At which biaxial strain in the (0001) plane does the density of S (P3_121) reach 2.181 g/cm³, within 0.004 g/cm³? Calculations with PBE+D3(BJ) in Quantum ESPRESSO are used to find out. For this, the options are 0, +0.75, +1.5 and +2.25 %, with nothing outside that list.

Run one is at 0 % and comes out at 2.238 g/cm³.

The current value is too high. It is known that stretching a crystal usually lowers its density, so +0.75 % is the sensible next setting. It gives 2.211 g/cm³.

The last two runs, joined by a straight line, suggest about +1.58 %. At +1.5 %, the nearest setting on offer, the result is 2.181 g/cm³.

That is within tolerance of the target, so the search stops here after three runs.